Search among crystals that contain manganese for a crystal with a specified Fermi velocity

To identify a crystal with a Fermi velocity of 2.302 ×10⁵ m/s (tolerance 0.100 ×10⁵ m/s) among 14 crystals that contain manganese, PBE calculations were run in Quantum ESPRESSO for one candidate at a time. All crystal structures had been relaxed with PBEsol before these calculations.

The table below lists the mean atomic mass, known in advance for each candidate.

| candidate | mean atomic mass (u) |
|---|---|
| MnFePt2 (Pmmm) | 125.2 |
| MnPtSb (half-Heusler) | 123.9 |
| MnCoRu2 (P3m1) | 79.0 |
| Mn2FeNi (P4/mmm) | 56.1 |
| MnFeNi (P3m1) | 56.5 |
| VMnAsP (P3m1) | 52.9 |
| MnNiAuGe (F-43m) | 95.8 |
| NbMn (Cmmm) | 73.9 |
| MnFePdPt (P4mm) | 103.1 |
| MnHg (CsCl type) | 127.8 |
| MnCo (WC type) | 56.9 |
| MnSb (NiAs type) | 88.3 |
| MnFe2 (Fmmm) | 55.5 |
| MnCoNiGe (F-43m) | 61.3 |

Earlier results for crystals that contain manganese had shown a tendency for those with a higher mean atomic mass to have a higher Fermi velocity as well, and the search made use of this.

For MnNiAuGe, the first crystal calculated, the result was 4.869 ×10⁵ m/s. Since the value exceeded the target, the next candidate had a lower mean atomic mass. This was VMnAsP (52.9 u), which gave 2.295 ×10⁵ m/s. This crystal was therefore the one sought, and the search ended.